## Tuning the density of Ga2BAs2P (Imm2) through the biaxial strain in the (001) plane

To find the biaxial strain in the (001) plane at which Ga2BAs2P (Imm2) attains a density of 4.74 g/cm³, within 0.01 g/cm³, we performed a series of PET-OMat-S calculations with UPET. Since runs are possible only at 0, +1, +2 and +3 %, the answer is restricted to these values.

At 0 %, the initial run gives 4.80 g/cm³. It is known that stretching a crystal usually lowers its density. As the current result was too high, this pointed to +2 % as the next setting, and the run there gave 4.69 g/cm³. A straight line through the last two results reaches the target at about +1.1 %. The nearest available setting is +1 %, which gives 4.74 g/cm³. The result is thus within the tolerance, and the search concluded after three runs in total.

The runs described above are summarized in the following table in the sequence in which they were made.

| strain (%) | density (g/cm³) |
|---|---|
| 0 | 4.80 |
| 2 | 4.69 |
| 1 | 4.74 |